For GaTe (single layer), the question is which biaxial strain in its plane brings the effective hole mass to 2.11 mₑ, within 0.03 mₑ. Runs with r2SCAN in GPAW settle it. Calculations are available only at the following settings: -1, 0, +1 and +2 %.

Starting at +2 %, we find 1.49 mₑ. Because the opening run used a setting at the end of the range and fell short, every remaining candidate lies on a single side of it. We take 0 % next and obtain 1.95 mₑ. A straight line through the last two runs reaches the target at about -0.7 %. The nearest setting available is -1 %, which gives 2.11 mₑ. This lies within the tolerance of the target, so the search ends after three runs.